The aim was to find the number of layers that brings the electron affinity of MgBr2 (CdI2 type) to 2.72 eV, within a tolerance of 0.01 eV, on the basis of PBE+D3(BJ) calculations carried out in VASP 6.6.1. Runs can be carried out only at 1, 2, 3 and 4 layers, with no intermediate settings.

We began at 3 layers, which yields 2.69 eV.

This falls below the target, so a second run at 4 layers was needed to see which way to proceed, and it gives 2.72 eV. This value is within the tolerance, so the search ends after two runs.